Using PBE in VASP 6.6.1, we look for the pressure at which NiPtSi (half-Heusler) has a maximum zone-centre phonon frequency without LO shift of 293.75 cm⁻¹, give or take 3.00 cm⁻¹. The available settings are 0, 5, 10, 15 and 20 GPa. Calculations at any other setting cannot be requested.

A first run at 0 GPa yields 265.07 cm⁻¹. The first run used the setting at one end of the available range, and its result was too low. That leaves only the settings on one side, so the workflow moves on to 10 GPa, which gives 294.72 cm⁻¹.

Since this is close enough to 293.75 cm⁻¹, within the tolerance, no further runs are needed. The search took two runs in total. If one interpolates between the runs, 293.75 cm⁻¹ itself falls at about 9.67 GPa.